Finding the pressure at which ScGe2SbTe5 (P3m1) has the desired mean nearest-neighbour distance

At what pressure does the mean nearest-neighbour distance of ScGe2SbTe5 (P3m1) reach 2.903 Å, within 0.001 Å? This is determined by calculations with rev-vdW-DF2 in VASP. The runs are restricted to the settings 0, 0.5, 1 and 2 GPa. Intermediate values cannot be computed.

Starting at 1 GPa, the result is 2.916 Å. As pressure usually brings the atoms closer together, and the present result is too high, the setting 2 GPa lies on the appropriate side. Its run gives 2.903 Å. This value meets the tolerance, and no further runs are needed.